### Searching crystals that contain gallium for a chosen minimum direct gap

The task is to find which of 9 crystals that contain gallium has a minimum direct gap of 2.7 eV, within 0.1 eV. The minimum direct gap is calculated for one candidate at a time with HSE06 in VASP. The relaxation of the structures was carried out with r2SCAN, before the calculations reported here. To guide the choice, here is the mean atomic mass of every candidate, known before the search.

```
candidate,mean atomic mass (u)
Ga4Cu2AsPSe4 (C222),68.98
AlGa2N3 (Immm),34.74
GaInAg2O4 (P-3m1),58.03
Al2GaN3 (P4/nmm),27.62
SrTiGa2O6 (R32),37.09
ScGa5N6 (P3m1),39.80
Ga4SbAs2P (P-42m),72.68
Ga2InSb3 (P3m1),103.26
Y2AlGaN4 (P3m1),41.32
```

In earlier results for crystals that contain gallium, the minimum direct gap has mostly been smaller where the mean atomic mass is higher, so the mean atomic mass serves as a guide for picking candidates. Our first calculation, for SrTiGa2O6, gives a minimum direct gap of 3.3 eV. Too high, so we choose a higher mean atomic mass. The next candidate is Y2AlGaN4 (41.32 u), which gives 2.9 eV. The target lies below this result, so the search continues with GaInAg2O4, which has a higher mean atomic mass of 58.03 u. It yields 2.7 eV. This crystal therefore meets the target of 2.7 eV, and the search is complete after three runs.